Finding the pressure that gives Ta3As5 (Pmmm) a target lattice parameter a

This search asks which pressure gives Ta3As5 (Pmmm) a lattice parameter a of 3.2016 Å, within 0.0040 Å. The calculations are done with PBE in VASP 6.6.1. Runs can be done at 0, 4, 8 and 12 GPa, but not at any setting in between or beyond.

We start at 0 GPa and get 3.2765 Å.

The current result is too high. Given that pressure usually shortens the lattice parameters, the setting 4 GPa is the sensible next step, and it yields 3.2489 Å.

A straight line through the last two runs reaches the target at about 10.9 GPa. The nearest available setting is 12 GPa, which gives 3.2017 Å.

This result is close enough, so no further runs are needed.